# Which of the crystals of space group Cmmm has the wanted band gap

Target band gap: 2.6 eV, within 0.2 eV. Candidates: 15 crystals of space group Cmmm. Calculated one by one, HSE06@PBE, GPAW 26.7.0. Geometry came from an earlier relaxation with r2SCAN, not with the method used here.

Known mean atomic mass for each candidate:

```
candidate    mean atomic mass (u)
CsAsBr4                        88
Bi4TeSeO4                     111
CaBrCl                         52
Sr3ZrSn2O9                     49
Sr2Cl2O                        52
CsAsI4                        119
Rb2Pt3Se2S2                   109
CsRbPt3S4                     104
ZrSi3O8                        25
SiGe2SnO8                      35
GeSnO4                         43
Ta2O5                          63
Ba4SnPbO8                      72
HgPt3O6                        88
Mg3ZnTe4                       81
```

Among crystals of space group Cmmm, earlier results link a higher mean atomic mass to a smaller band gap in most cases. The choice follows this. First calculation, CsAsI4: 1.8 eV. This is below the target, so a crystal with a lower mean atomic mass is next: CsRbPt3S4, with 104 u. It gives 2.5 eV. The crystal we looked for is found. The search ends.